I looked for one of 10 films with (010) faces that contain phosphorus with a work function of 5.012 eV within 0.040 eV, calculating the candidates one by one with PBEsol in the unnamed plane-wave code. Earlier calculations already give us the mean nearest-neighbour distance for every candidate, listed here:

```
candidate          crystal structure                    film  mean nearest-neighbour distance (Å)
Nb2As3P(010)                      Cm                   6.7 Å                                2.507
TaWMoP3(010)                    Amm2                   9.7 Å                                2.436
AlBP2(010)                        Cm                   5.0 Å                                2.032
Nb2AsP(010)                       Pc                   9.6 Å                                2.495
NiAsP(010)                    Pca2_1                  16.7 Å                                2.246
Nb10Sb6As9P5(010)                  –  8 Å, Sb at the surface                                2.552
ScMnNi2P2(010)                Pmc2_1                  13.7 Å                                2.317
Pd2PtP(010)                        –  7 Å, Pt at the surface                                2.242
MnCoP(010)                      Pnma                   5.1 Å                                2.210
AuPd2P(010)                        –  7 Å, Au at the surface                                2.317
```

For films with (010) faces that contain phosphorus, previous results suggest that where the mean nearest-neighbour distance is larger, the work function is mostly smaller. I let that guide the search. For ScMnNi2P2(010), the first candidate, the work function came out as 3.150 eV. Too low, so I moved to a crystal with a smaller mean nearest-neighbour distance, namely AlBP2(010) (2.032 Å), which gave 5.030 eV. This crystal fits the target, so no further candidates needed checking.